The aim is to find the biaxial strain in its plane that brings the minimum direct gap of HfSeO (single layer) to 1.64 eV, with a tolerance of 0.01 eV. Runs were done with PBEsol in GPAW. Runs can only be performed at the following settings: 0, +0.5, +1 and +2 %.

The initial run was done at 0 % and yields 1.60 eV. A result that is too low at the edge of the range leaves only one direction open. Accordingly, +0.5 % was chosen next, giving 1.64 eV. The target of 1.64 eV is thus met within tolerance, and the search stops here.